**Target volume per atom of SrMg2Sb2 (P-3m1) via control of biaxial strain in the (0001) plane**

Objective: find the biaxial strain in the (0001) plane at which the volume per atom of SrMg2Sb2 (P-3m1) reaches 29.9 Å³ within 0.1 Å³. Each run is a PBEsol calculation in GPAW 26.7.0. Runs are available only at the following settings: -2, -1, 0, +1 and +2 %.

The first run is made at 0 % and gives 29.5 Å³. Because stretching a crystal usually gives it more volume, and the value obtained so far is too low, the search moves to +1 %. This run gives 29.9 Å³. The result agrees with the target of 29.9 Å³ within the tolerance. The search is complete after two runs.